**Finding the strain along [001] under uniaxial stress that gives NiCu2PbS4 (I-4) the wanted uniaxial stress**

The goal is a uniaxial stress of -0.20 GPa, within 0.03 GPa, for NiCu2PbS4 (I-4). The setting to adjust is the strain along [001] under uniaxial stress, and each run uses PBEsol in VASP. The settings that can be run are -1.6, -0.8, +0.8 and +1.6 %, and nothing in between.

At +1.6 %, the first run gives 0.28 GPa. So far the result is too high, and it is known that more stretching needs more tensile stress. The search therefore continues with +0.8 % and obtains 0.12 GPa. Taking a straight line through the last two points, the target falls at about -0.80 %. Running at the nearest setting, -0.8 %, gives -0.19 GPa. That is close enough to -0.20 GPa to lie within the tolerance, so the search stops after three runs.